## Share of As replaced by P needed to reach a target mean nearest-neighbour distance in Ga3CuAs2Te2 (P-4m2)

For Ga3CuAs2Te2 (P-4m2), the question is which share of As replaced by P gives a mean nearest-neighbour distance of 2.4712 Å, within 0.0020 Å. Calculations with HSE06, run in VASP, are used to answer it. The runs were limited to 0, 25, 50, 75 and 100 %, and any answer has to be chosen from among these settings.

The first run, at 25 %, gives 2.4851 Å. The value is above the target. One run alone does not show the direction, so we try 50 % next and obtain 2.4705 Å. This is close enough to 2.4712 Å to stop, after two runs in total. Between the calculated points, an interpolation places exactly 2.4712 Å at roughly 48.8 %.